**Finding the pressure that gives NbBiO4 (Cmmm) the wanted volume per atom**

This memo records a search for the pressure at which NbBiO4 (Cmmm) reaches a volume per atom of 13.519 Å³, give or take 0.060 Å³. All runs use MACE-MPA-0+D3(BJ) in MACE. I can run the calculation at 0, 4, 8, 12 and 16 GPa and at no other setting.

A first calculation at 0 GPa yields 14.462 Å³.

Status: the value is too high. From physics, pressure lowers the volume per atom. I therefore ran 4 GPa next, which returned 14.119 Å³.

The straight line through the last two results meets the target at about 11.0 GPa. At 12 GPa, the closest setting, the result is 13.530 Å³.

That is within tolerance, so I stopped there.

Below is a summary of each run mentioned so far, kept in the order they were made.

```
pressure (GPa)  volume per atom (Å³)
0                             14.462
4                             14.119
12                            13.530
```